The target is a volume per atom of 13.23 Å³ for Ba3Ti2SnO9 (Pmm2), with a tolerance of 0.01 Å³. The strain along [010] under uniaxial stress is varied, and each setting is calculated with PBEsol in VASP 6.6.1. Only the values 0, +1.5, +3 and +4.5 % can be sampled in the calculations.

At +4.5 %, the first run gives 13.42 Å³. The value is too high at this point. We moved to +1.5 %, since stretching a crystal usually gives it more volume. The new value is 13.23 Å³. The value is within the tolerance. No further runs are needed. The search took two runs.